Calculations with HSE06@PBE in GPAW were used to establish the strain along [11-20] under uniaxial stress at which WS2 (R3m) attained a minimum direct gap of 2.33 eV, with a tolerance of 0.01 eV. Structural relaxation had been carried out beforehand with PBE+D3(BJ), and those structures were used without change. The grid of settings comprised -1.6, -0.8, 0, +0.8 and +1.6 % only.

A first calculation was made at 0 % and gave 2.45 eV. The result exceeded the target. With only one point available, the direction of change was unknown, and a further run at −0.8 % gave 2.50 eV. According to a linear estimate based on the last two runs, the target lay at about +1.92 %. The next run was therefore made at +1.6 %, giving 2.34 eV. This was within the tolerance, and the search ended.